This search concerns KTaO3 (cubic perovskite): which biaxial strain in the (001) plane brings its strain normal to the plane to -0.39 %, within 0.07 %? Each run is a calculation with r2SCAN in VASP 6.6.1. The runs are restricted to the settings -2, -1, +1 and +2 %. Intermediate values cannot be computed.

The first run, at -1 %, gives 0.37 %. The value obtained is too high. Physically, a crystal that is stretched in a plane usually gets thinner across it. The search accordingly proceeds to +2 %, with a result of -0.69 %. A straight line through the last two runs reaches the target at about +1.2 %. The nearest setting available is +1 %, which gives -0.36 %. This agrees with the target of -0.39 % within the tolerance. The search stops.